From 12 crystals that contain nitrogen, a crystal is to be identified whose minimum direct gap is 2.74 eV, within 0.20 eV. The minimum direct gap is obtained one candidate at a time from G0W0@HSE06 calculations in VASP. The geometries used here come from a relaxation carried out beforehand with HSE06.

The following table gives the mean atomic mass of all candidates, as known beforehand.

| candidate | structure | mean atomic mass (u) |
|---|---|---|
| SiC2N4 | Pn-3m | 15 |
| YN | rock salt | 51 |
| InAlN2 | P3m1 | 42 |
| AlBN2 | R3m | 16 |
| ScBN2 | R3m | 21 |
| HfSi5N8 | I-4 | 31 |
| AlGa2N3 | P3m1 | 35 |
| Sc2InN3 | C2/c | 41 |
| Sc2AlN3 | C2/c | 26 |
| GaBN2 | R3m | 27 |
| Al3B3SbP2N3 | P31m | 28 |
| Mg3BN3 | P4/mmm | 18 |

The choice is guided by earlier results for crystals that contain nitrogen: where the mean atomic mass is higher, the minimum direct gap mostly takes a smaller value.

1. The first crystal calculated is GaBN2, with a result of 5.45 eV.
2. The result lies above the target. The next choice is therefore InAlN2, whose mean atomic mass of 42 u is higher. Its result is 2.55 eV.

The search is thus complete: this crystal meets the requirement within the tolerance.